For NbFeCo3Cu3 (P-4m2), the strain along [001] under uniaxial stress is varied until the mean nearest-neighbour distance is within 0.0009 Å of 2.5303 Å. The runs use PET-OMat-S in UPET 0.3.1. No runs can be made at settings other than -3.6, -2.4, -1.2 and 0 %.

Starting at 0 %, the result is 2.5377 Å.

The value so far is too high. Since stretching a crystal usually moves its atoms apart, the next setting is -1.2 %, which gives 2.5329 Å.

Fitting a straight line to the last two results puts the target near -1.9 %. The run is made at -2.4 %, the nearest available setting, giving 2.5283 Å.

None of the available settings reaches 2.5303 Å within the tolerance. The target lies between the results of the adjacent settings -2.4 % and -1.2 %, and -2.4 % is the closer of the two at 2.5283 Å. Linear interpolation gives an estimate of about -1.9 %.